### Tuning the density of ZrTi2FeNi2 (P2_1/m) by biaxial strain in the (001) plane

We search for the biaxial strain in the (001) plane that brings the density of ZrTi2FeNi2 (P2_1/m) to 7.06 g/cm³, with a tolerance of 0.01 g/cm³. Each run uses PET-OMAD-S in UPET. The calculations can be set up for the following settings and no others: -1, 0, +1 and +2 %.

The search begins at 0 %, with a result of 7.12 g/cm³. The value so far is too high. Since stretching a crystal usually lowers its density, the next run uses +2 %. It gives 7.00 g/cm³. A straight line through the last two runs reaches the target at about +1.0 %. The nearest available setting is +1 %, which gives 7.06 g/cm³. This falls within the tolerance. The search is complete after three runs.